The question here is which of 13 crystals of space group R3m has an elastic constant C12 of 31.00 GPa, within 1.00 GPa. We calculate the elastic constant C12 one candidate at a time with PET-MAD-S 1.6+D3(BJ) in UPET 0.3.1.

From earlier calculations, we already know the volume per atom of each candidate:

\begin{tabular}{lr}
\hline
candidate & volume per atom (Å³) \\
\hline
BiSbS3 & 25.0 \\
Hg4Te3Se & 33.4 \\
AlGa4As5 & 22.5 \\
BiSbSe3 & 27.9 \\
Al2Ga2InAs5 & 23.6 \\
Al4TeSe2S & 25.4 \\
BiSbTe3 & 33.9 \\
CdHg4S5 & 25.6 \\
Bi3SbS6 & 25.4 \\
MgZn6Se7 & 22.8 \\
ZnAlPS & 19.7 \\
GaInS2 & 23.7 \\
AlGa3In3P7 & 22.3 \\
\hline
\end{tabular}

Among crystals of space group R3m, earlier results show that a larger volume per atom mostly comes with a lower elastic constant C12. This guides which candidate we try next.

Starting with BiSbTe3, the elastic constant C12 is 17.11 GPa. With the value below the target, BiSbSe3 is tried next for its smaller volume per atom of 27.9 Å³. The result is 22.32 GPa. As the result falls short of the target, BiSbS3, with a smaller volume per atom of 25.0 Å³, is calculated next and gives 30.80 GPa. This is the crystal we were looking for, so the search ends here.